We want to find the thickness of a hydrogen-capped film with (110) faces at which SiC (zinc blende) has a minimum direct gap of 1.60 eV, to within 0.04 eV. The calculations use PBEsol in VASP 6.6.1. Before these calculations, the crystal structures were relaxed with a different method, PBE. In this set of calculations, runs are possible at 6.2, 10.8, 15.5 and 20.1 Å and nowhere in between.

The first run, at 10.8 Å, gives 1.79 eV. That is too high, and one run cannot tell us which way to go, so we try 6.2 Å next. It gives 2.34 eV. That step went the wrong way, so we try 15.5 Å, on the other side. It gives 1.58 eV. This is within the tolerance, and no further runs are needed.